The lattice parameter a of Ag (fcc) is to be brought to 4.082 Å, with a tolerance of 0.002 Å, by varying the share of Ag replaced by Au. All values are obtained from PBEsol calculations in the unnamed plane-wave code. Only a limited set of settings is available for the calculations, namely 0, 25, 50, 75 and 100 %.

A starting value of 4.053 Å is obtained at 0 %.

A result that is too low was obtained at the extreme setting used first. Hence only the settings on the remaining side need be considered. With 25 %, the value 4.056 Å is found.

Since the last step did not go far enough, 50 % is tried next, in the same direction. The result is 4.063 Å.

The last step went in the right direction but not far enough, so the setting is moved further, to 75 %. This gives 4.071 Å.

As the previous step was correct in direction but short of the target, the next run is made at 100 %, giving 4.083 Å.

The target of 4.082 Å is thus met within the tolerance, and the search is complete after five runs.

From interpolation between the runs, the setting for exactly 4.082 Å is estimated to be about 97.9 %.